The aim is to find which of 9 crystals that contain barium has a quasiparticle mass enhancement of 1.32, within 0.05. The quasiparticle mass enhancement is calculated for one candidate at a time, with PBEsol+DMFT in w2dynamics 1.1.5 on the bands of Quantum ESPRESSO 7.5. The geometries used here come from an earlier relaxation with r2SCAN. The calculations assume a paramagnet at 600 K. The table below lists the maximum lasting d-shell moment for each candidate. The values come from earlier calculations.

| candidate | structure | max. lasting moment of a d shell (μB) |
|---|---|---|
| Ba3CaRu2S9 | P-3m1 | 0.20 |
| Ba2HfNbO6 | R-3m | 0.31 |
| Ba2HfNbO6 | Fm-3m | 0.39 |
| BaRu2O6 | P-31m | 0.74 |
| Ba2WMoO6 | Fm-3m | 1.68 |
| BaPdSe3 | P6_3/mmc | 0.00 |
| BaSrRu2O6 | Imm2 | 1.15 |
| BaRh2As2 | I4/mmm | 0.08 |
| BaRu2As2 | I4/mmm | 0.00 |

Within crystals that contain barium, earlier results show a trend. Those whose maximum lasting d-shell moment is larger mostly have a quasiparticle mass enhancement that is larger. This trend guides which candidate is taken next.

Beginning with BaRh2As2, the calculated quasiparticle mass enhancement is 1.08. Being below the target, this calls for a candidate with a larger maximum lasting d-shell moment. Ba3CaRu2S9, at 0.20 μB, gives 1.07. The result for Ba3CaRu2S9 runs against the expected trend. Thus the maximum lasting d-shell moment is not the only factor. A result that is too low calls for a larger maximum lasting d-shell moment. The candidate Ba2HfNbO6 (Fm-3m) has 0.39 μB. It yields 1.43. Line through the last two results: maximum lasting d-shell moment ≈ 0.33 μB. Nearest candidate left is Ba2HfNbO6 (R-3m) at 0.31 μB. It gives 1.32. The result meets the target of 1.32 within the tolerance. This crystal is the one sought, and the search ends after four runs.